Goal: the biaxial strain in the (100) plane where TiWO5 (Pmn2_1)'s in-plane stress comes to 3.03 GPa, within 0.30 GPa. Calculations are done with PBE in VASP 6.6.1. We can run the calculation at -1.5, -0.75, +0.75 and +1.5 % only.

The calculation at -0.75 % comes first. It gives -1.82 GPa. The result is too low. Recall that more stretching needs more tensile stress. We therefore try +1.5 % and get 2.98 GPa. That is close enough. The search took two runs.